## Searching among crystals that contain rhodium for a given band gap

One at a time, candidates from 12 crystals that contain rhodium are calculated with HSE06 in VASP, until one shows a band gap of 1.058 eV within 0.100 eV. The calculations start from structures that had already been relaxed with PBEsol. The candidates and their known mean atomic mass are as follows:

```
candidate  structure  mean atomic mass (u)
TiMnRhGe       F-43m                    70
RhBi2         P2_1/c                   174
RhTe       NiAs type                   115
NaRhO2          R-3m                    39
Li2AlRhO4      P-3m1                    26
ScRh       CsCl type                    74
BaSrRh2O6     P4/mmm                    53
RhTe2           Pa-3                   119
Li2ScRhO4      P-3m1                    28
RhAs2         P2_1/c                    84
Li2InRhO4      P-3m1                    37
Li2GaRhO4      P-3m1                    31
```

The choice is guided by a trend seen in earlier results for crystals that contain rhodium: those with a higher mean atomic mass mostly show a smaller band gap.

The calculation for ScRh, the first candidate, gives 0.000 eV. The result is below the target. The next candidate, NaRhO2, has a lower mean atomic mass of 39 u and gives 3.236 eV. Joining the last two results with a straight line points to a mean atomic mass of roughly 63 u. Of those left, TiMnRhGe, at 70 u, is nearest. It gives 1.112 eV. With this result the target is met, and the search among the crystals is complete.